## A screen of crystals of space group R3 for a target band gap

Using PBE in Quantum ESPRESSO, we went through 14 crystals of space group R3 one candidate at a time, looking for one with a band gap of 0.880 eV, within 0.100 eV. The geometries used throughout were relaxed beforehand with PBEsol, a different method from the one used for the properties. For guidance we list the known mean atomic mass of each candidate:

```
candidate   mean atomic mass (u)
Zr3Si3N8                    33.6
MgZnW2O6                    55.3
Hf3Si3N8                    52.3
YAlGaInO6                   39.6
Mn2FeAuO6                   45.9
AlGaIn2Se6                  80.0
ScFeBi2O6                   61.5
Y2ScAlO6                    34.6
Co3IrSi4                    60.2
Co3NiSi3Ge                  49.0
K2NbBiO6                    47.6
CoSnBi2O6                   69.2
AlGa3O6                     33.2
Ni3PtGe4                    82.7
```

For crystals of space group R3, earlier results indicate that the band gap is mostly smaller where the mean atomic mass is higher. We rely on this when choosing candidates.

We begin with MgZnW2O6, whose band gap comes out at 0.000 eV. Since the value is too low, the next candidate should have a lower mean atomic mass. We chose K2NbBiO6, with 47.6 u, and found 1.338 eV. The last two results, joined by a straight line, suggest a mean atomic mass of about 50.2 u. Among the remaining crystals, Co3NiSi3Ge with 49.0 u is closest. Its result is 0.000 eV. None of the candidates left untried has a mean atomic mass between 47.6 u and 49.0 u, which is where the results and the search rule place the crystal we want. We therefore close the search without a match. Of all the crystals computed, K2NbBiO6 came nearest, at 1.338 eV.